## Screening crystals that contain bromine by formation energy

Which of 11 crystals that contain bromine has a formation energy of -0.635 eV/atom, within 0.060 eV/atom? The formation energy is calculated with PBEsol in GPAW, one candidate at a time.

Known from earlier calculations, the mean nearest-neighbour distance of each candidate is given in the following table.

```
candidate    structure  mean nearest-neighbour distance (Å)
LiCrPBr           P3m1                                 2.51
RbAg3IBrCl2     P4/mmm                                 2.89
Cu2BrCl           P3m1                                 2.32
NaAgBr2           R-3m                                 2.88
CaMgSnPBr3        Pmmm                                 2.83
Ga4Br7            R-3m                                 2.56
Cs3MgBr5        I4/mcm                                 2.99
CsBr         CsCl type                                 3.68
Sc2Br3Cl3           Pm                                 2.56
CuBr          P6_3/mmc                                 2.37
Mg4IBr7             Cm                                 2.65
```

To pick the next candidate, we use a trend seen in earlier results for crystals that contain bromine: a larger mean nearest-neighbour distance mostly comes with a lower formation energy. We start with CuBr. Its formation energy comes out as -0.285 eV/atom. With the value above the target, Sc2Br3Cl3 is chosen for its larger mean nearest-neighbour distance of 2.56 Å. It yields -1.992 eV/atom. That is too low, so the next candidate should have a smaller mean nearest-neighbour distance: LiCrPBr, with 2.51 Å. It gives -0.640 eV/atom. Since the result lies within the tolerance, the search is over and this crystal is the one sought.